Target: a mean nearest-neighbour distance of 2.6048 Å for ZnPbS2 (R-3m), within 0.0030 Å. Setting varied: pressure. Method: PBEsol in CP2K. Keep in mind that the calculations are available at 0, 2, 4 and 6 GPa and at no other settings.

The first run, at 0 GPa, gives 2.6686 Å. The current value is too high, and pressure usually brings the atoms closer together. This points to 4 GPa as the next setting. The run gives 2.6245 Å.

From a linear estimate through the last two points, the target should be reached at roughly 5.8 GPa. Running at the nearest setting, 6 GPa, gives 2.6060 Å. That result is close enough to the target, and the search ends.

Below is the complete list of runs, kept in the order in which they were done.

```
pressure (GPa),mean nearest-neighbour distance (Å)
0,2.6686
4,2.6245
6,2.6060
```